We want the shear strain between [001] and [110] at which the band gap of MgO (rock salt) comes to 12.493 eV, give or take 0.010 eV, and we are finding it with revM11 in VASP 6.6.1. For the geometry, we relied on structures relaxed earlier with HSE06. The available settings are 0, +1.8, +3.6 and +5.4 %, and nothing in between can be run.

First up is the run at +1.8 %, which gives 12.649 eV.

Too high so far. To see which way the value moves, we ran a second point at 0 % and got 12.718 eV.

The linear estimate from the two most recent runs is about +5.9 %, so we went to the nearest available setting, +5.4 %. That gives 12.489 eV.

This is close enough to the target of 12.493 eV, and we stop after three runs.